We seek the biaxial strain in the (100) plane at which the density of MnCuO2 (P-1) comes to 5.490 g/cm³, within 0.009 g/cm³. Each run is a calculation with vdW-DF-cx in SIESTA. The available runs are limited to -1.2, 0, +1.2 and +2.4 %.

At 0 %, the calculation yields 5.607 g/cm³.

At this stage the value is too high. Because stretching a crystal usually lowers its density, the search moves to +1.2 %. The result is 5.547 g/cm³.

The last two runs define a straight line. It meets the target at roughly +2.3 %, so the next run is at +2.4 %. The value is 5.490 g/cm³.

This lies within the tolerance. The search ends here.